At what strain along [001] under uniaxial stress does the mean nearest-neighbour distance of SrSi2 (I4_1/amd) reach 2.6904 Å, within 0.0040 Å? We answer this with CHGNet 0.3.0 calculations in the chgnet package. Runs are limited to -2.4, -1.2, 0, +1.2 and +2.4 %, and no intermediate settings are available.

A first calculation is made at +2.4 % and gives 2.7145 Å.

So far the value is too high. It is known that stretching a crystal usually moves its atoms apart. The search therefore moves to +1.2 %, which gives 2.6916 Å.

The deviation from the target is now within the tolerance. In all, two runs were made.